Locating a target formation energy among crystals of space group P2

The search covers 13 crystals of space group P2, with a formation energy of -0.9043 eV/atom, within 0.0300 eV/atom, as the aim. One candidate at a time is calculated with PET-OMAD-S in UPET.

Earlier calculations supply the volume per atom of the candidates, which the table below collects.

| candidate | volume per atom (Å³) |
|---|---|
| Ge2Sb | 21.55 |
| TiNbWSi6 | 13.79 |
| Hf3WSi5Ge3 | 15.66 |
| Ge7SnSb4 | 22.28 |
| Ti3WSi5Ge3 | 14.25 |
| ZrTaWSi6 | 14.50 |
| WMoSi4 | 13.26 |
| AgAu2PdSn16 | 24.49 |
| ZrTaNbSi6 | 14.93 |
| Ta3Mo3CN5 | 10.32 |
| ZnHg5SeS5 | 24.69 |
| TiNbMoSi6 | 13.79 |
| ZrTiWSi6 | 14.36 |

The choice is guided by earlier results for crystals of space group P2, in which the formation energy is mostly higher where the volume per atom is larger.

The calculation for ZrTaWSi6, taken first, yields -0.5236 eV/atom. Since the result is too high, Ta3Mo3CN5 is taken next, with its smaller volume per atom of 10.32 Å³. It gives -0.8911 eV/atom. This crystal matches the target, and the search ends here.